Among 11 crystals that contain aluminium, one is sought whose density of states near the Fermi level equals 0.26 states/eV per atom to within 0.04 states/eV per atom. Calculations with PBEsol in PySCF are made for a single candidate at a time.

The table below lists the known mean atomic mass of each candidate.

| candidate | structure | mean atomic mass (u) |
|---|---|---|
| TiAl2Ag | P-6m2 | 52 |
| AlRh | CsCl type | 65 |
| TiAl2BiO6 | P4/mmm | 41 |
| Ta3Nb3Al2 | R32 | 109 |
| Al4PN3 | P3m1 | 23 |
| TiAl2Cu | P-6m2 | 41 |
| Al2InAuP4 | Pmm2 | 61 |
| Nb3AlPtMo3 | Pmm2 | 99 |
| Al2PtRh | P4/mmm | 88 |
| AlPt3 | Cu3Au type | 153 |
| AlFe3 | Cu3Au type | 49 |

In earlier work on crystals that contain aluminium, those with a higher mean atomic mass were mostly found to have a higher density of states near the Fermi level. Candidates are picked with this in mind.

First to be calculated is Al2InAuP4, with a density of states near the Fermi level of 0.35 states/eV per atom. This is too high, so a crystal with a lower mean atomic mass comes next: TiAl2Ag, whose mean atomic mass is 52 u. It gives 0.46 states/eV per atom. Contrary to expectation, TiAl2Ag takes the value further from the target, which shows that the mean atomic mass does not determine everything. The search goes on. Since the result is above the target, TiAl2BiO6 is chosen next for its lower mean atomic mass of 41 u. Its result is 0.26 states/eV per atom. This is the crystal that was sought, and the search ends here.